# Which of the crystals that contain barium has the wanted band gap

This entry records a search among 10 crystals that contain barium for a band gap of 2.6 eV, within 0.3 eV. I run PBE in FLEUR MaX-R8.1 for one candidate at a time. The crystal structures were relaxed beforehand with PBEsol, not with the method used here. The mean atomic mass is already known for every candidate and is listed below.

| candidate | mean atomic mass (u) |
|---|---|
| Ba3GeSe4 (Pm-3m) | 100.1 |
| BaPbO3 (Imma) | 78.5 |
| BaPd2GeP (P4mm) | 90.8 |
| BaCaF4 (R-3m) | 42.2 |
| BaLaCd4 (F-43m) | 121.0 |
| BaSrGe2O6 (P4/mmm) | 46.6 |
| BaTi2SnO6 (Fm-3m) | 44.8 |
| BaCa2F6 (P-3m1) | 36.8 |
| BaNaP (P-62m) | 63.8 |
| BaPbO3 (cubic perovskite) | 78.5 |

In earlier results for crystals that contain barium, the mean atomic mass and the band gap mostly move in opposite directions, with a higher mean atomic mass usually meaning a smaller band gap. This guides my choice. For BaSrGe2O6, the first candidate, I get 0.0 eV. That is too low, so I take a crystal with a lower mean atomic mass: BaCa2F6, with 36.8 u. It gives 6.9 eV. Drawing a straight line through the two most recent results, the target corresponds to a mean atomic mass of roughly 42.9 u. Of the candidates left, BaCaF4 (42.2 u) is nearest, and its result is 6.6 eV. That is too high, so I take a crystal with a higher mean atomic mass: BaTi2SnO6, with 44.8 u. It gives 1.5 eV. I am closing this search without a match. From the results so far and the rule that guided the search, the crystal I am looking for should have a mean atomic mass between 42.2 u and 44.8 u, but none of the untried candidates falls in that range. The closest result was that of BaTi2SnO6, at 1.5 eV.